Goal: a volume per atom of 14.068 Å³ ± 0.200 Å³ among 10 crystals that contain molybdenum. Candidates are calculated one by one (r2SCAN+SOC, the unnamed code).

The table gives the known mean atomic mass for every candidate.

| candidate | structure | mean atomic mass (u) |
|---|---|---|
| RuMo | P-3m1 | 98.5 |
| NbMo3CN3 | P3m1 | 54.3 |
| TiMo3CN3 | P3m1 | 48.7 |
| ZrMo3CN3 | P3m1 | 54.1 |
| TiMoSi4 | F222 | 42.7 |
| MoSiC2 | R3m | 37.0 |
| W3Mo | Fm-3m | 161.9 |
| V2Mo | I4/mmm | 65.9 |
| Ti2Mo | I4/mmm | 63.9 |
| Hf2Mo | I4/mmm | 151.0 |

Among crystals that contain molybdenum, a higher mean atomic mass has mostly gone with a larger volume per atom in earlier results, and the choice follows this.

The first run, for TiMoSi4, gives 13.661 Å³.

Too low. Next is TiMo3CN3, whose mean atomic mass is higher (48.7 u). Result: 9.996 Å³.

Against the rule of thumb, TiMo3CN3 lands further from the target. Mean atomic mass alone does not decide, and the search goes on. Being below the target, this calls for a candidate with a higher mean atomic mass. RuMo, at 98.5 u, gives 14.700 Å³.

Too high. Next is V2Mo, whose mean atomic mass is lower (65.9 u). Result: 13.945 Å³.

This crystal is therefore the answer, found after four runs.